## The biaxial strain in the (10-10) plane at which YZnGaO4 (R3m) attains a chosen mean nearest-neighbour distance

We ask at which biaxial strain in the (10-10) plane the mean nearest-neighbour distance of YZnGaO4 (R3m) reaches 2.0151 Å, within 0.0010 Å, and answer this with SevenNet-0 calculations in SevenNet. Runs are available at -1.6, -0.8, 0, +0.8 and +1.6 % and at no other settings.

At 0 %, the starting point, the result is 2.0103 Å. The value so far is too low. Since stretching a crystal usually moves its atoms apart, the next run moved to +0.8 %, which gave 2.0156 Å. This is close enough to 2.0151 Å to satisfy the tolerance, and the search stops at this point.